Question: at which pressure does the lattice parameter a of PbS (CsCl type) reach 3.5322 Å, within 0.0050 Å? Answered by calculations with PET-MAD-S 1.6 in UPET 0.3.1. The calculations can be done at 0, 1.5, 3 and 6 GPa and at no other settings.

Run 1, at 3 GPa, gives 3.5788 Å.

With the value too high, 6 GPa is taken next, since pressure usually shortens the lattice parameters. Obtained: 3.5322 Å. The target was 3.5322 Å, and this result is within tolerance. Done.